**GaInO3 (R-3): adjusting biaxial strain in the (0001) plane to obtain a required band gap**

The aim is to find the biaxial strain in the (0001) plane at which GaInO3 (R-3) attains a band gap of 3.5 eV (tolerance 0.1 eV). Calculations with GLLB-SC in GPAW 26.7.0 are used to answer this. Prior to these calculations, all structures were relaxed using PBEsol. The runs were restricted to -2.4, -1.2, 0, +1.2 and +2.4 %, and no other settings can be evaluated.

Starting at −2.4 %, the value obtained is 3.9 eV. An extreme setting was used for the first run, and the resulting value exceeded the target. The remaining settings all lie on one side of it. Of these, 0 % came next and gave 3.7 eV.

A straight line through the last two runs reaches the target at about +2.4 %. The nearest available setting, +2.4 %, gives 3.3 eV. On a linear estimate from the last two runs, about +1.2 % is required. The run at +1.2 %, closest to this, gives 3.5 eV. The target is thereby reached within the tolerance, which ends the search after a total of four runs.